For NaLaTi2O6 (I-42m), the biaxial strain in the (100) plane is adjusted until the strain normal to the plane comes to 1.95 %, within 0.20 %. The strain normal to the plane is calculated with PBEsol in CP2K 2026.2. Runs are available only at -2.4, -1.2, +1.2 and +2.4 %.

The first run, at +2.4 %, gives -1.77 %.

The last result was too low. The next setting was chosen on the side indicated by a known effect. That effect is that a crystal that is stretched in a plane usually gets thinner across it. With -1.2 %, the value is 0.90 %.

From a straight line through the last two runs, the target lies at about -2.6 %. At -2.4 %, the nearest setting, the result is 1.83 %.

This value lies close enough to the target of 1.95 %. The search is complete.